The aim is to find, among 11 crystals of space group P4/mmm that contain antimony, one with a maximum zone-centre phonon frequency without LO shift of 113 cm⁻¹ (tolerance 20 cm⁻¹). Candidates are calculated one by one using PBEsol in VASP. The mean atomic mass of each candidate is already known and is listed below.

| candidate | mean atomic mass (u) |
|---|---|
| Ca6SbPN2 | 42 |
| CuSiSb2 | 84 |
| AlPb2SbO6 | 66 |
| Mg6SbPN2 | 33 |
| Ca2InSbO6 | 41 |
| CaYSbS | 71 |
| Al2SbAs | 63 |
| GaSb | 96 |
| Li3Sb | 36 |
| AlSb | 74 |
| Cs2NbSbO6 | 58 |

Earlier results for crystals of space group P4/mmm that contain antimony show that those with a higher mean atomic mass mostly have a lower maximum zone-centre phonon frequency without LO shift, and this guided the choice of candidates.

1. CaYSbS is calculated first and gives 269 cm⁻¹.
2. Too high. Moving to a higher mean atomic mass, the search takes CuSiSb2, at 84 u, which returns 151 cm⁻¹.
3. To bring the value down, a candidate with a higher mean atomic mass is needed. GaSb, whose mean atomic mass is 96 u, gives 104 cm⁻¹.

The result lies within the tolerance, which makes this the crystal being looked for.